Finding the pressure that gives TaSe2 (R3m) the wanted lattice parameter a

For TaSe2 (R3m) I looked for the pressure that gives a lattice parameter a of 3.4249 Å, accepting a deviation of up to 0.0040 Å. The calculations were done with r2SCAN+D3(BJ) in GPAW. My runs are limited to 0, 2, 4, 6 and 8 GPa.

At 6 GPa the result is 3.3822 Å.

It is known that pressure usually shortens the lattice parameters. The value I have is too low, so I stepped to 2 GPa on the appropriate side and obtained 3.4232 Å.

The result is within tolerance of the target, so no further runs are needed. Total: two runs.